A screen of crystals of space group Im-3 by density

Among 8 crystals of space group Im-3, the search looks for one with a density of 7.240 g/cm³ (within 0.070 g/cm³). Each candidate is calculated separately with r2SCAN in the unnamed plane-wave code. For every candidate, the mean atomic mass is already known. It is given in the following table.

| candidate | mean atomic mass (u) |
|---|---|
| NaFe4Sb12 | 100.4 |
| RhSb3 | 117.0 |
| EuOs4Sb12 | 139.6 |
| IrP3 | 71.3 |
| CoSb3 | 106.1 |
| EuRu4P12 | 54.6 |
| CeRu4P12 | 53.9 |
| FeSb3 | 105.3 |

Within crystals of space group Im-3, previous results show a link between the two properties: a higher mean atomic mass mostly means a higher density. The next candidate is chosen with this in mind.

1. The search begins with EuOs4Sb12, which gives 9.576 g/cm³.
2. The last result is too high, so a crystal with a lower mean atomic mass is next: IrP3, whose mean atomic mass is 71.3 u. It gives 7.280 g/cm³.

This is the crystal that was looked for, found after two runs.